**Finding the share of K replaced by Na that gives K2BaSnO4 (C2/m) the wanted lattice parameter c**

This part looks for the share of K replaced by Na that gives K2BaSnO4 (C2/m) a lattice parameter c of 6.536 Å, within 0.005 Å. All runs use MACE-MPA-0 in MACE. The workflow supports runs at 0, 25, 50, 75 and 100 % and at no other settings.

At 50 %, the first run gives 6.574 Å.

The result is too high, and with just one run the direction is unclear. We therefore try 100 %, which gives 6.654 Å.

The linear estimate from the last two runs is about 26 %. The nearest setting we can use is 25 %, and it gives 6.548 Å.

The direction was right, the distance too short. A run further along at 0 % gives 6.535 Å.

That is inside the tolerance for a target of 6.536 Å, so we stop after four runs.

Between the runs, an interpolation puts exactly 6.536 Å at roughly 1.9 %.